## Adjusting biaxial strain in the (001) plane to bring GeSnO4 (Cmmm) to a target band gap

Target for GeSnO4 (Cmmm): a band gap of 0.731 eV, within 0.020 eV. I vary the biaxial strain in the (001) plane and calculate each setting with PBE in VASP. The settings available to me are -2, -1, 0, +1 and +2 %, and no others.

Starting point: 0 %, giving 0.628 eV. Too low. With a single run I cannot tell the direction, so I make a second run at +1 %, which gives 0.548 eV. The linear estimate from the last two runs is about −1.3 %. Nearest setting available: −1 %. Result: 0.722 eV. Close enough to 0.731 eV. I stop the search after three runs.